### Locating a desired Young's modulus among crystals of space group R-3c

We screened 10 crystals of space group R-3c for a Young's modulus of 150.62 GPa, within 7.00 GPa, by calculating one candidate at a time with PBEsol in VASP.

For each candidate, the formation energy had been obtained in earlier calculations. These values are shown below.

```
candidate  formation energy (eV/atom)
AlH3                            -0.03
Ti2O3                           -3.04
LuInO3                          -2.47
La2O3                           -3.47
Sr3LiAsO6                       -2.47
NaNO3                           -1.06
AlBO3                           -2.83
AlInO3                          -2.33
ZnCS3                            0.00
Ga2O3                           -1.96
```

Earlier results for crystals of space group R-3c showed that those with a higher formation energy mostly had a lower Young's modulus. This trend guided the choice of candidates. The first candidate was NaNO3, with a calculated Young's modulus of 35.78 GPa. This result was too low, so a crystal with a lower formation energy was taken next: Sr3LiAsO6, with -2.47 eV/atom, gave 151.43 GPa. The search among crystals ended here, as this candidate matched the target within the tolerance.